**Selecting from crystals of space group P1 by formation energy**

Which of 11 crystals of space group P1 has a formation energy of -0.660 eV/atom, within 0.080 eV/atom? The formation energy is calculated with r2SCAN in VASP 6.6.1, one candidate at a time. Earlier calculations supply the following values of volume per atom:

| candidate | volume per atom (Å³) |
|---|---|
| BeAg2SiS4 | 19.2 |
| Zn2Sn2SbAsP2 | 25.3 |
| Zn2Si2SbAsP2 | 21.4 |
| CdCu2GeTe4 | 29.0 |
| ScAl4GaIn2O12 | 11.0 |
| TaNbP2 | 15.8 |
| Zn3Cd3Te4SeS | 29.0 |
| Zn2Ge2SbAsP2 | 22.5 |
| Be2SiSnSbAs3 | 22.0 |
| CdSiGeSnO7 | 12.5 |
| CdHg4Te4Se | 34.2 |

Among crystals of space group P1, a larger volume per atom mostly goes with a higher formation energy, according to earlier results. The search uses this.

1. The search starts with CdSiGeSnO7: -2.098 eV/atom.
2. Too low. Moving to a larger volume per atom, the next candidate is Zn2Sn2SbAsP2 (25.3 Å³), which yields -0.203 eV/atom.
3. Through the last two results, a straight line meets the target near a volume per atom of 22.2 Å³. Be2SiSnSbAs3, with 22.0 Å³, is closest of those left and gives -0.172 eV/atom.
4. Be2SiSnSbAs3 does not follow the rule of thumb: its result is further from the target. Other factors besides the volume per atom play a part, and the search continues. To bring the value down, the next candidate has a smaller volume per atom: BeAg2SiS4 (19.2 Å³). It returns -0.632 eV/atom.

Being close enough to -0.660 eV/atom, this crystal ends the search.